Dependence of the volume per atom of Zr2SN2 (P6_3/mmc) on strain along [1-100] under uniaxial stress

The strain along [1-100] under uniaxial stress at which the volume per atom of Zr2SN2 (P6_3/mmc) reaches 14.04 Å³, within 0.01 Å³, is sought by calculations with LDA in the unnamed code. Calculations can be carried out at -3, -1.5, 0, +1.5 and +3 % and at no other settings.

The search is started at -3 %, where 13.81 Å³ is obtained. Because stretching a crystal usually gives it more volume, and the value so far is too low, the search was moved to 0 %. A value of 13.94 Å³ was found. By linear estimate, the target should be reached at about +2.3 %. The next run is therefore made at +3 %, which gives 14.08 Å³. From a straight line through the two most recent results, the target is expected near +2.1 %. At +1.5 %, the closest available setting, 14.01 Å³ is obtained. The search ends without a setting being found. The results for +1.5 % and +3 %, which are neighbours among the available settings, enclose 14.04 Å³, yet both lie outside the tolerance. +1.5 % comes closest, at 14.01 Å³. By linear interpolation, 14.04 Å³ would be reached at about +2.1 %.